The maximum zone-centre phonon frequency without LO shift of crystals that contain indium and selection of a candidate with the target value

A crystal with a maximum zone-centre phonon frequency without LO shift of 156 cm⁻¹, within 20 cm⁻¹, was searched for among 11 crystals that contain indium. To this end, the maximum zone-centre phonon frequency without LO shift was computed with SevenNet, using SevenNet-0, for one candidate at a time. The mean nearest-neighbour distance of each candidate, as known from earlier calculations, is listed in the following table.

| candidate | structure | mean nearest-neighbour distance (Å) |
|---|---|---|
| GaIn2P3 | Cc | 2.449 |
| Li7InO4 | C2/m | 1.876 |
| In2CO | P3m1 | 2.198 |
| In8Cu5Au3 | P-3m1 | 2.669 |
| LiInO | C2/m | 2.032 |
| Mg3In | Cu3Au type | 3.185 |
| AlInS3 | P6_3/mmc | 2.441 |
| AlIn2As2P | I-4m2 | 2.540 |
| Cs2InCuBr6 | Fm-3m | 2.934 |
| GaIn3H12 | R-3m | 1.857 |
| InCu3O2 | Pmma | 1.935 |

For crystals that contain indium, earlier results indicate that the maximum zone-centre phonon frequency without LO shift is mostly lower when the mean nearest-neighbour distance is larger. This relation was applied in selecting the candidates. The calculation for LiInO, chosen as the first candidate, yielded 609 cm⁻¹. The value being above the target, the next candidate was In8Cu5Au3, which has a larger mean nearest-neighbour distance (2.669 Å). It gave 214 cm⁻¹. This result is too high, so a crystal with a larger mean nearest-neighbour distance was chosen next: Cs2InCuBr6, whose mean nearest-neighbour distance is 2.934 Å. It gave 144 cm⁻¹. This crystal matches the target of 156 cm⁻¹ within the tolerance and was accordingly taken as the result of the search.